At which biaxial strain in the (001) plane does the basal-plane lattice thermal conductivity at 300 K of C (diamond) come to 1898.5 W/(m K), within 30.0 W/(m K)? The search answers this with PET-OMat-S calculations in UPET. Calculations are available only at -1.6, -0.8, +0.8 and +1.6 %.

At −1.6 %, the first run gives 2524.8 W/(m K). A value that is too high came from the first run. That run used a setting at the end of the range. The remaining candidates all lie on one side. +0.8 % comes next. The result is 2049.1 W/(m K).

The last two runs define a straight line. It meets the target at about +1.56 %. The next run is at +1.6 %, the nearest available setting, and gives 1905.9 W/(m K). The result matches the target of 1898.5 W/(m K) within the tolerance. No further run is needed.

The table below lists all runs described above, in the order in which they were made.

| strain (%) | basal-plane lattice thermal conductivity at 300 K (W/(m K)) |
|---|---|
| −1.6 | 2524.8 |
| 0.8 | 2049.1 |
| 1.6 | 1905.9 |